Out of 10 crystals of space group P4/mmm that contain oxygen, one with a volume per atom of 11.144 Å³ is wanted, within 0.800 Å³. The volume per atom of each candidate is calculated separately, with PBE+D3(BJ) in CP2K 2026.2. The following table gives the mean atomic mass of every candidate. These values are known beforehand.

```
candidate  mean atomic mass (u)
Ba2SO                        81
AlAuO2                       64
K6IBrO2                      47
SrGe2PbO6                    54
BaSrGe2O6                    47
Cs6IBrO2                    104
Mg2SO                        24
Ba2CaPbO                    108
SrCaGe2O6                    37
Mg3ZnO4                      25
```

Earlier results for crystals of space group P4/mmm that contain oxygen show that those with a higher mean atomic mass mostly have a larger volume per atom. This guides the choice of candidates. First, Ba2CaPbO is calculated, giving 30.360 Å³. Since the value is too high, the next choice is SrGe2PbO6, with a lower mean atomic mass of 54 u. The result is 11.680 Å³. The result lies within the tolerance, which makes this the crystal the search set out to find.